The goal here is to find, among 15 crystals that contain cadmium, a crystal with a volume per atom of 24.21 Å³, within 0.70 Å³. Each candidate is calculated separately with WC in SIESTA.

Here are the candidates with their mean atomic mass, which is known in advance.

| candidate | mean atomic mass (u) |
|---|---|
| MgZn2CdTe4 (P3m1) | 97 |
| Mg2Zn3CdSe6 (P3m1) | 69 |
| Mg3Cd3Se5S (P3m1) | 70 |
| CdCuS2 (C2/m) | 60 |
| Cd3HgSeS3 (P3m1) | 89 |
| Zn3CdSe4 (Cm) | 78 |
| SrCdF4 (P4/mmm) | 46 |
| Mg3Zn3Cd2O8 (Cm) | 39 |
| Zn2Cd2Te3Se (Pmm2) | 102 |
| CdHg3Te4 (P-4m2) | 153 |
| ZnCd3Te2S2 (Pm) | 90 |
| Mg3Cd3Se2S4 (Cm) | 58 |
| CdNiSb4 (P2_1/c) | 110 |
| CdO (P4_2/mnm) | 64 |
| Zn3CdO4 (P-43m) | 47 |

The choice of candidate is guided by earlier results for crystals that contain cadmium, in which a higher mean atomic mass mostly came with a larger volume per atom.

The search starts with SrCdF4, which gives 14.56 Å³. Too low. The next choice is ZnCd3Te2S2, with a higher mean atomic mass of 90 u, and it yields 28.24 Å³. The linear estimate from the last two results is a mean atomic mass of about 77 u. The closest remaining candidate is Zn3CdSe4, with 78 u, and it yields 24.29 Å³. That is close enough to 24.21 Å³, and the search among the crystals is complete.